# Finding the strain along [100] under uniaxial stress that gives TaNb2N3 (Amm2) a set mean nearest-neighbour distance

At which strain along [100] under uniaxial stress would the mean nearest-neighbour distance of TaNb2N3 (Amm2) come to 2.1970 Å, within 0.0009 Å? We answered this with MACE-MPA-0 runs in MACE. The available runs covered -2, -1, 0, +1 and +2 % and no other settings.

At +2 %, the first result was 2.2150 Å. So far the value had been too high. As stretching a crystal usually moves its atoms apart, the search continued at +1 %, where the result was 2.2105 Å.

From a straight line through the last two points, the target lay at about −2.0 %. The run at −2 %, the nearest setting, gave 2.1971 Å. The value was within the tolerance, which ended the search.

The runs described above are summarised below in chronological order.

```
strain (%)  mean nearest-neighbour distance (Å)
2                                        2.2150
1                                        2.2105
−2                                       2.1971
```